The task is to find, among 14 crystals that contain gallium, one with a volume per atom of 11.40 Å³ ± 0.80 Å³. Candidates are calculated one after another with PBEsol in VASP. For every candidate, the mean atomic mass is known in advance:

```
candidate	structure	mean atomic mass (u)
AlGa3Sb2As2	Pm	79
AlGa2InS6	Cm	47
Al3Ga4Sb3N4	Cm	56
AlGaIn3Sb5	R3m	105
GaFeSb2O6	R3	47
Ga2InCu3Se3S3	P31m	65
Al3Ga3Bi2N4	Cm	64
Al3Ga2InAs6	P1	65
Ga2SbP	R-3m	73
AlGaS3	R-3c	39
GaSiN2	P6_3/mmc	31
GaInN2	R-3m	53
GaBi	wurtzite	139
Al3Ga3InSb7	Cm	90
```

The choice of candidates is guided by a trend seen in earlier results for crystals that contain gallium: where the mean atomic mass is higher, the volume per atom is mostly larger as well. The first run is for AlGa2InS6 and gives 19.75 Å³. Because the last result exceeds the target, GaSiN2 is taken next for its lower mean atomic mass of 31 u. Its result is 11.25 Å³. The deviation is within the tolerance. The crystal sought has therefore been found after two runs.